This search looks among 9 films with (11-20) faces for one whose electron affinity equals 3.9 eV, within 0.1 eV. Candidates are calculated one after the other with PBE+D3(BJ) in CP2K 2026.2. The crystal structures used here were relaxed beforehand with LDA.

For each candidate, the band gap is already known from previous calculations and is listed below.

```
candidate         crystal structure    film  band gap (eV)
LiBSe2(11-20)                  P3m1   8.8 Å          1.270
Hg2TeSe(11-20)                 P3m1   8.9 Å          0.837
Cd2TeS(11-20)                  P3m1   6.5 Å          1.937
ZnTe(11-20)                wurtzite   6.4 Å          1.950
Al4C3(11-20)                   R-3m   5.0 Å          0.204
GaInSb2(11-20)                  R3m   8.9 Å          0.694
La2AlGaO6(11-20)                R-3  10.8 Å          3.433
ZnSiN2(11-20)                   R3m   7.6 Å          1.219
Hg3TeS2(11-20)                 P3m1   8.5 Å          0.745
```

The choice of candidates is guided by earlier results for films with (11-20) faces: there, a larger band gap mostly comes with a smaller electron affinity. The first crystal to be calculated is Cd2TeS(11-20), and the result is 3.6 eV. The result is below the target. The search therefore moves to a crystal with a smaller band gap, LiBSe2(11-20) (1.270 eV), which gives 3.2 eV. Contrary to the rule of thumb, LiBSe2(11-20) lies further from the target than the previous candidate. This shows that the band gap is not the only factor, and the search goes on. Because the value is too low, the search turns to Al4C3(11-20), which has a smaller band gap (0.204 eV). The calculation gives 4.3 eV. The last two results, joined by a straight line, meet the target at a band gap of about 0.592 eV. Of the remaining crystals, GaInSb2(11-20) (0.694 eV) is closest. It gives 3.9 eV. With this result inside the tolerance, the crystal is identified, and the workflow stops after four runs.